## Searching crystals that contain fluorine for a target band gap

The aim is a band gap of 4.8 eV (within 0.3 eV) among 12 crystals that contain fluorine. HSEsol calculations in VASP treat one candidate at a time. Geometry relaxation had been carried out with r2SCAN before these calculations. Each candidate's mean atomic mass, available beforehand, is tabulated below.

```
candidate           structure  mean atomic mass (u)
Na3InF6                 Fm-3m                 29.78
Ti4Pb2O9F2               C2/m                 46.34
CaZnBiF                P4/nmm                 83.36
Ti4Pb2ClO9F                Cm                 47.31
VCuCl2F                  P2/m                 40.88
NaF                 rock salt                 20.99
Rb2KAlF6                Fm-3m                 35.10
RbZnF3       cubic perovskite                 41.57
VCuI2F                   P2/m                 77.46
RbMgF3       cubic perovskite                 33.35
Rb2KScF6                Fm-3m                 36.90
KCdF3        cubic perovskite                 41.70
```

Guided by earlier results for crystals that contain fluorine, in which a higher mean atomic mass mostly accompanies a smaller band gap, the search picks candidates accordingly.

The calculation for NaF comes first and returns 8.6 eV. Next is KCdF3, whose mean atomic mass of 41.70 u is higher. Its result is 4.9 eV. This identifies the crystal sought, which concludes the search.